For Si2GeSn (P3m1), the question is which strain along [11-20] under uniaxial stress yields a uniaxial stress of -0.607 GPa within 0.100 GPa. Calculations with GFN1-xTB, carried out in tblite 0.8.0, provide the answer. It should be kept in mind that the calculations were restricted to -1.6, -0.8, +0.8 and +1.6 %.

At +1.6 %, the initial run returns 1.115 GPa. The current value is too high, and the physics offers a clear guide here: more stretching needs more tensile stress. Following this, the search turns to -0.8 %, where the value is -0.609 GPa. This result, -0.609 GPa at -0.8 %, is within the tolerance, so -0.8 % is the answer. Interpolated between the runs, the setting for exactly -0.607 GPa is about -0.797 %.